We search among 8 sheets that contain selenium for a crystal with a minimum direct gap of 1.71 eV, within 0.04 eV. We calculate the minimum direct gap for one candidate at a time with r2SCAN+rVV10 in the unnamed plane-wave code. Earlier calculations give the following values of mean nearest-neighbour distance for the candidates.

| candidate | form | mean nearest-neighbour distance (Å) |
|---|---|---|
| SnSeS | 4 layers | 2.628 |
| In2SeS | 2 layers | 2.554 |
| SnSb2Te2Se2 | single layer | 2.896 |
| PtSn2Se3S3 | single layer | 2.517 |
| WMoSe4 | single layer | 2.526 |
| GeBi2Te2Se2 | single layer | 2.902 |
| Bi2Sb2Te2SeS3 | single layer | 2.771 |
| Th2SeS5 | single layer | 2.509 |

The choice of candidates follows a trend seen in earlier results for sheets that contain selenium. In these, a larger mean nearest-neighbour distance usually comes with a smaller minimum direct gap.

1. We start with SnSb2Te2Se2 and obtain a minimum direct gap of 0.57 eV.
2. Since the result is too low, the next candidate has a smaller mean nearest-neighbour distance. In2SeS (2.554 Å) gives 1.69 eV.

The search ends with In2SeS, whose value of 1.69 eV matches 1.71 eV within the tolerance.